## The density of H4CN2O (P2_12_12) as a function of the pressure

Using VASP with rVV10, we search for the pressure at which the density of H4CN2O (P2_12_12) equals 1.63 g/cm³ to within 0.01 g/cm³. The settings open to us are limited to 0, 0.5, 1 and 2 GPa, so only these can be considered.

We start with 0 GPa and obtain 1.54 g/cm³.

The result is too low. Physics helps with the next choice here: pressure raises the density. Following this, we move to 0.5 GPa, which gives 1.59 g/cm³.

Fitting a straight line to the last two points, we expect the target at roughly 0.90 GPa. The closest available choice, 1 GPa, yields 1.63 g/cm³.

This value is close enough to the target, so the search is finished.